Calculations with LDA in the unnamed plane-wave code are used to identify which of 14 crystals that contain cobalt has a mean nearest-neighbour distance of 2.451 Å, to within 0.040 Å. They are done one candidate at a time. For all candidates, the mean atomic mass is known in advance:

| candidate | structure | mean atomic mass (u) |
|---|---|---|
| YTi2CoH6 | Amm2 | 25 |
| CoGe | C2/m | 66 |
| Fe5Co4Pd | P4/mmm | 62 |
| Ta3Co2NiSi3 | P3m1 | 89 |
| YFe2CoH6 | Amm2 | 27 |
| Co3Si4Ge | R3 | 45 |
| Mn4Co3Pt | P4/mmm | 74 |
| Co7Si2Ge2 | P3m1 | 56 |
| Fe3CoPt8 | P2/m | 149 |
| Co3Ni2Si10 | C2/m | 38 |
| ScV2CoH6 | Amm2 | 21 |
| ZnFe2Co4Si | P4/mmm | 55 |
| Co7W3Mo3 | R3m | 96 |
| CoCuAg2 | P4/mmm | 85 |

The choice is guided by earlier results for crystals that contain cobalt, which show that those with a higher mean atomic mass mostly have a larger mean nearest-neighbour distance.

The first candidate is YTi2CoH6, and its mean nearest-neighbour distance comes out as 1.786 Å.

The value is below the target, which points to a higher mean atomic mass. Accordingly, Co7W3Mo3 (mean atomic mass 96 u) is calculated and gives 2.428 Å.

This agrees with the target of 2.451 Å within the tolerance, which identifies the crystal sought after two runs.